Tuning the volume per atom of BiSb3Te6 (R3m) by varying the strain along [1-100] under uniaxial stress

We sought the strain along [1-100] under uniaxial stress at which the volume per atom of BiSb3Te6 (R3m) reaches 31.969 Å³, within 0.008 Å³. The volume per atom was calculated with SevenNet-l3i5+D3(BJ) in SevenNet. Only -1, -0.5, 0, +0.5 and +1 % are available as settings for the runs.

At 0 %, the result is 31.922 Å³.

It is known that stretching a crystal usually gives it more volume. The result so far was too low, so the next setting was +0.5 %. This gave 31.964 Å³.

The result is close enough to 31.969 Å³, so no further runs were needed.